There are 11 crystals of space group P3m1 to choose from. We want one with a Fermi velocity of 4.4 ×10⁵ m/s, give or take 0.3 ×10⁵ m/s. Each candidate is calculated in turn with PBE in VASP.

Past calculations have worked out the mean nearest-neighbour distance for each of these crystals. The table below collects them.

```
candidate  mean nearest-neighbour distance (Å)
CdHgAsCl                                2.6369
GaAuO2                                  1.9788
InAgSn                                  2.9951
AlSbAsP                                 2.4982
ZnInNiSb                                2.6005
GePb2C                                  2.4829
PtTeS                                   2.5589
BeNiO2                                  1.7243
CoNiPd                                  2.5078
HfWSi                                   2.5654
InCuSnBi                                2.8205
```

Among crystals of space group P3m1, a larger mean nearest-neighbour distance mostly goes with a higher Fermi velocity, according to earlier results. The search uses this to pick the next candidate. The search begins with BeNiO2. The calculation gives 1.2 ×10⁵ m/s. Too low. GaAuO2 has a larger mean nearest-neighbour distance, namely 1.9788 Å, so it comes next. It gives 1.3 ×10⁵ m/s. To bring the value up, we need a larger mean nearest-neighbour distance. GePb2C has 2.4829 Å and gives 3.8 ×10⁵ m/s. Draw a straight line through the last two points. It reaches the target at a mean nearest-neighbour distance of roughly 2.6039 Å. ZnInNiSb, at 2.6005 Å, is the closest match left. It gives 7.7 ×10⁵ m/s. A straight line through the last two results puts the target at a mean nearest-neighbour distance of about 2.5010 Å. Of the crystals left, AlSbAsP comes closest, at 2.4982 Å. It gives 4.3 ×10⁵ m/s. This is the crystal the search was looking for.